Search over biaxial strain in the (0001) plane for a target volume per atom of AlInS3 (R3c)

The volume per atom of AlInS3 (R3c) was to be brought to 19.541 Å³, within 0.040 Å³, by choice of the biaxial strain in the (0001) plane. The runs used WC in GPAW. Only the settings -1, 0, +1 and +2 % were available for the runs.

The search began at -1 %, which gave 19.046 Å³. Because stretching a crystal usually gives it more volume and the value so far was too low, the setting +1 % was tried next. It gave 19.523 Å³. This was close enough to 19.541 Å³, and the search was closed after two runs.